A search was made for the share of Se replaced by S that brought the mean nearest-neighbour distance of Ga2CuPSe2 (I-4m2) to 2.3324 Å, within 0.0030 Å, using calculations with HSE06 in the unnamed code. The calculations were restricted to 0, 25, 50, 75 and 100 %, and no other settings were available.

Starting at 25 %, the calculation gave a value of 2.3581 Å. The result exceeded the target. With only one run, the direction of change was not yet known, so a further run was made at 0 %, which gave 2.3961 Å. A linear estimate from the last two runs placed the target near 42 %. The run was made at the closest available setting, 50 %, and gave 2.3428 Å.

The direction of the last step was correct, but the target had not yet been reached. A run at 100 % gave 2.3264 Å. A linear estimate put the target at approximately 82 %. The closest setting that could be used was 75 %, where the result was 2.3339 Å. The value was within the tolerance, so the search concluded after five runs.